**Finding a suitable minimum direct gap among crystals of space group P4mm that contain nitrogen**

The task was to find which of 11 crystals of space group P4mm that contain nitrogen had a minimum direct gap of 1.001 eV, within 0.040 eV. The minimum direct gap was calculated with PBEsol in VASP for one candidate at a time. Earlier calculations had given the mean nearest-neighbour distance for each candidate, as shown in the following table.

| candidate | mean nearest-neighbour distance (Å) |
|---|---|
| Sr2NbGaN4 | 2.0810 |
| Ba2TaGaN4 | 2.1430 |
| SrMg2N2 | 2.1507 |
| YSc2InN4 | 2.2275 |
| Ca2TaGaN4 | 2.0244 |
| SrNbNO2 | 2.0587 |
| Y2ScInN4 | 2.2766 |
| SrTaNO2 | 2.0957 |
| CaNbNO2 | 2.0036 |
| BaNbNO2 | 2.1052 |
| YScIn2N4 | 2.2602 |

Earlier results for crystals of space group P4mm that contain nitrogen showed that those with a larger mean nearest-neighbour distance mostly had a smaller minimum direct gap, and this was used to guide the choice of candidates. I started with Sr2NbGaN4, which gave 0.526 eV. The value was too low. The next candidate therefore had a smaller mean nearest-neighbour distance: CaNbNO2, with 2.0036 Å, which gave 1.860 eV. A linear estimate based on the last two results gave a mean nearest-neighbour distance of about 2.0534 Å. The closest remaining candidate, SrNbNO2 at 2.0587 Å, gave 1.268 eV. After three runs, the search ended without a match. Based on the results so far and the rule that guided the search, the wanted crystal should have had a mean nearest-neighbour distance between 2.0587 Å and 2.0810 Å, but none of the untried candidates fell in that range. The closest result was that of SrNbNO2, at 1.268 eV.